Take NbN (NiAs type). We change its strain along [0001] under uniaxial stress until the Fermi velocity is 4.47 ×10⁵ m/s, within 0.02 ×10⁵ m/s. The calculations are PBEsol, done in Elk. The catch is that runs exist for 0, +0.8, +1.6 and +2.4 % and for nothing in between.

First try: 0 %. That gives 4.75 ×10⁵ m/s. With the extreme setting yielding an excessive value in the first run, the remaining candidates all lie on a single side. The subsequent calculation at +1.6 % returns 4.47 ×10⁵ m/s. That is close enough to the target. The search took two runs.